Searching among crystals of space group R-3m for a given Debye temperature

Which of 13 crystals of space group R-3m has a Debye temperature of 227 K, within 10 K? To find out, the Debye temperature is calculated with PBEsol in SIESTA 5.4.2 for one candidate at a time. The table that follows lists the mean nearest-neighbour distance of each candidate, taken from earlier calculations.

```
candidate	mean nearest-neighbour distance (Å)
AlP	2.3131
Ca2PI	2.9537
CsCrS2	2.6559
ZnPbS2	2.6556
YPt3B	2.3056
CaLi4CdSn2	2.8239
KCrS2	2.5835
RbICl2	2.7993
NbPt	2.8217
K4SnP2	2.9671
NaBiSe2	2.9747
MgPb	3.1808
Li4IN	2.1692
```

Among crystals of space group R-3m, a larger mean nearest-neighbour distance has mostly gone together with a lower Debye temperature in earlier results, and the search makes use of this.

A first calculation, for CsCrS2, yields a Debye temperature of 329 K.

Since the value exceeds the target, the search moves to Ca2PI, whose mean nearest-neighbour distance of 2.9537 Å is larger. Its result is 283 K.

The result lies above the target. The next candidate therefore has a larger mean nearest-neighbour distance, namely MgPb at 3.1808 Å, and gives 162 K.

A linear estimate from the two latest results places the target near a mean nearest-neighbour distance of 3.0588 Å. Among the remaining candidates, NaBiSe2 (2.9747 Å) is closest, and its result is 219 K.

Since this falls within the tolerance, the search is complete and this crystal is the answer.